Which of 10 films with (11-20) faces has a minimum direct gap of 1.2 eV, within 0.1 eV? The minimum direct gap is calculated for one candidate at a time. The calculations use r2SCAN in the unnamed plane-wave code.

For each candidate, the mean nearest-neighbour distance has already been calculated. The values are collected below.

| candidate | crystal structure | film | mean nearest-neighbour distance (Å) |
|---|---|---|---|
| Al4Sb3As(11-20) | R3m | 10.7 Å | 2.57 |
| Sb(11-20) | R-3m | 6.6 Å | 2.77 |
| GaInAsN(11-20) | R3m | 3.8 Å | 2.04 |
| KSrCO3F(11-20) | P-6m2 | 10.5 Å | 1.82 |
| LiAlO2(11-20) | R-3m | 8.4 Å | 1.87 |
| GaBSb2(11-20) | R3m | 8.0 Å | 2.36 |
| Y3In2N5(11-20) | R-3m | 6.9 Å | 2.21 |
| ScInCdO4(11-20) | R3m | 3.4 Å | 2.04 |
| InN(11-20) | wurtzite | 7.2 Å | 2.10 |
| In5AsP4(11-20) | R3m | 4.2 Å | 2.50 |

Among films with (11-20) faces, a larger mean nearest-neighbour distance mostly goes with a smaller minimum direct gap. Earlier results show this. We use it to pick the next candidate.

1. The first candidate is KSrCO3F(11-20). Its minimum direct gap comes out at 4.3 eV.
2. This lies above the target. A larger mean nearest-neighbour distance should help. In5AsP4(11-20) is taken next, with a mean nearest-neighbour distance of 2.50 Å. The result is 2.1 eV.
3. The result is above the target. A crystal with a larger mean nearest-neighbour distance is needed. Sb(11-20) has a mean nearest-neighbour distance of 2.77 Å, and it gives 0.6 eV.
4. A straight line through the last two results puts the target at a mean nearest-neighbour distance of about 2.66 Å. Among the crystals left, Al4Sb3As(11-20) comes nearest, at 2.57 Å. It gives 1.2 eV.

The value lies within the tolerance. The crystal we wanted has been found.